Finding the pressure that gives Si4SnC5 (R3m) a chosen lattice parameter a

Calculations with PBE, run in the unnamed plane-wave code, can tell us at which pressure the lattice parameter a of Si4SnC5 (R3m) comes to 3.1787 Å, within a tolerance of 0.0030 Å. The calculations can only be carried out at a fixed set of settings, namely 0, 3, 6, 9 and 12 GPa.

At 0 GPa, the starting point, the result is 3.1941 Å. The value so far is too high. Since pressure usually shortens the lattice parameters, the next setting to try is 6 GPa, on the side this points to. It gives 3.1615 Å. A straight line through the last two runs reaches the target at about 2.8 GPa. The nearest available setting is 3 GPa, which gives 3.1773 Å. With this, the target of 3.1787 Å is met within the tolerance, and no further runs are needed.